Which of the 13 crystals that contain tin has a maximum zone-centre phonon frequency without LO shift within 20 cm⁻¹ of 747 cm⁻¹? I calculated the candidates in turn with MACE-MPA-0+D3(BJ), using MACE. The candidates and their known mean atomic masses are as follows.

```json
[
  {"candidate": "BaCe2SnO6 (R3)", "mean atomic mass (u)": 63},
  {"candidate": "SnSiO4 (I4_1md)", "mean atomic mass (u)": 35},
  {"candidate": "BaHf2SnO6 (Amm2)", "mean atomic mass (u)": 71},
  {"candidate": "MgZn2Sn3O6 (Pm)", "mean atomic mass (u)": 51},
  {"candidate": "BaHfTiSnO6 (F-43m)", "mean atomic mass (u)": 58},
  {"candidate": "MgSc2SnO6 (P-6m2)", "mean atomic mass (u)": 33},
  {"candidate": "SiGe2SnO8 (Cmm2)", "mean atomic mass (u)": 35},
  {"candidate": "TiSnS4 (P3m1)", "mean atomic mass (u)": 49},
  {"candidate": "GeSn3O8 (Cmmm)", "mean atomic mass (u)": 46},
  {"candidate": "KScSn2O6 (P4/mmm)", "mean atomic mass (u)": 42},
  {"candidate": "PtSnS4 (P3m1)", "mean atomic mass (u)": 74},
  {"candidate": "Si2GeSnO8 (P3m1)", "mean atomic mass (u)": 31},
  {"candidate": "KLaSn2O6 (Fm-3m)", "mean atomic mass (u)": 51}
]
```

Earlier results for crystals that contain tin show that those with a higher mean atomic mass mostly have a lower maximum zone-centre phonon frequency without LO shift, and this is used to guide the choice of candidates. Starting with TiSnS4, the result is 358 cm⁻¹. That is too low, so the next candidate should have a lower mean atomic mass: Si2GeSnO8, at 31 u. It gave 1134 cm⁻¹. A linear estimate from the last two results points to a mean atomic mass near 40 u. The closest remaining candidate is KScSn2O6, at 42 u, which gives 809 cm⁻¹. A linear estimate from the last two points places the target near a mean atomic mass of 44 u. The closest remaining candidate is GeSn3O8, at 46 u, which yielded 743 cm⁻¹. This crystal is therefore the one that was sought.